This search concerns H4CN2O (P-42_1m). We want the pressure at which its lattice parameter c is 4.6185 Å, within 0.0050 Å. All runs use r2SCAN+D3(BJ) in the unnamed code. Pick the setting from this list: 0, 2, 4 and 6 GPa. Other values cannot be run.

The search starts at 0 GPa, with a result of 4.6579 Å. With 2 GPa we get 4.6155 Å. We chose this setting because the last value was too high and pressure usually shortens the lattice parameters. That meets the target of 4.6185 Å. No more runs are needed.